Here we search 11 crystals that contain cobalt for one whose basal-plane Drude plasma energy comes to 4.94 eV within 0.08 eV. Calculations with PBEsol in the unnamed plane-wave code are run for one candidate at a time. For each candidate, the Fermi velocity is known from previous calculations. These values are collected here.

```json
[
  {"candidate": "TiAlCoPt", "structure": "P4mm", "mean Fermi velocity (×10⁵ m/s)": 2.831},
  {"candidate": "TaAlCoPt", "structure": "P4mm", "mean Fermi velocity (×10⁵ m/s)": 3.531},
  {"candidate": "Co2RuMo", "structure": "P4/mmm", "mean Fermi velocity (×10⁵ m/s)": 3.294},
  {"candidate": "NbCo2Rh", "structure": "P4/mmm", "mean Fermi velocity (×10⁵ m/s)": 3.153},
  {"candidate": "CoW", "structure": "P4/mmm", "mean Fermi velocity (×10⁵ m/s)": 5.160},
  {"candidate": "TaCo2Cu", "structure": "P4/mmm", "mean Fermi velocity (×10⁵ m/s)": 4.178},
  {"candidate": "CoAuSn2", "structure": "P-3m1", "mean Fermi velocity (×10⁵ m/s)": 6.101},
  {"candidate": "CoCu2Mo", "structure": "P4mm", "mean Fermi velocity (×10⁵ m/s)": 3.168},
  {"candidate": "In2Co", "structure": "P4/mmm", "mean Fermi velocity (×10⁵ m/s)": 4.784},
  {"candidate": "CoPtO2", "structure": "R-3m", "mean Fermi velocity (×10⁵ m/s)": 6.324},
  {"candidate": "NbAlCoRh", "structure": "P4mm", "mean Fermi velocity (×10⁵ m/s)": 4.270}
]
```

Earlier results for crystals that contain cobalt show that those with a higher Fermi velocity mostly have a higher basal-plane Drude plasma energy. We used this to guide our choice of candidates.

We begin the search with In2Co and obtain a basal-plane Drude plasma energy of 5.60 eV.

That lies above the target, so we move to TaCo2Cu, which has a lower Fermi velocity of 4.178 ×10⁵ m/s. The calculation gives 2.89 eV.

Drawing a straight line through the last two results, we expect the target near a Fermi velocity of 4.636 ×10⁵ m/s. The closest remaining candidate is NbAlCoRh (4.270 ×10⁵ m/s), which yields 5.36 eV.

After three runs, the search ends without a match. The results so far and the rule that guided the search indicate that the crystal we want should have a Fermi velocity between 4.178 ×10⁵ m/s and 4.270 ×10⁵ m/s. None of the candidates left untried falls in that range, however. The closest result came from NbAlCoRh, at 5.36 eV.